**Finding the biaxial strain in the (001) plane at which Pb5Te4S (I4/mmm) reaches a wanted band gap**

Using VASP 6.6.1 with HSE06, we search for the biaxial strain in the (001) plane at which the band gap of Pb5Te4S (I4/mmm) equals 0.860 eV, allowing 0.010 eV. The geometries used here come from earlier relaxations with PBEsol. Runs can be performed at -1, 0, +1 and +2 %, but not at any intermediate setting.

We start at 0 %, which gives 0.707 eV.

This is too low, and one run does not show which way to go, so we try -1 %, which gives 0.611 eV.

Drawing a straight line through the latest two points puts the target near +1.6 %. At +2 %, the closest setting, the result is 0.857 eV.

The result falls within the tolerance, and no further runs are needed.